This section searches for the pressure that gives Mg4CBr4 (I4/mmm) a density of 4.11 g/cm³, within 0.02 g/cm³, using PBE in Quantum ESPRESSO. In this workflow the setting can take the values 0, 1.5, 3 and 6 GPa and nothing in between.

The search begins with a run at 0 GPa, which gives 3.90 g/cm³. The next run uses 1.5 GPa. It was chosen because the value so far is too low and because pressure raises the density. The result is 4.01 g/cm³.

Fitting a straight line to the last two runs places the target at about 2.9 GPa. We take 3 GPa, the nearest available setting, which yields 4.11 g/cm³. This meets the target within the tolerance, and the search is complete after three runs.